## Minimum direct gap of K2TaNbO6 (P4/mmm) as a function of pressure

LDA calculations with SIESTA 5.4.2 locate the pressure giving K2TaNbO6 (P4/mmm) a minimum direct gap of 2.00 eV (tolerance 0.01 eV). Calculations are available only at 0, 5, 10 and 15 GPa.

At 15 GPa, the result is 2.05 eV.
The first run, at an extreme setting, gave a value too high, so only settings on one side remain. 10 GPa is next and gives 2.00 eV.
The result lies within tolerance, so the search stops after two runs.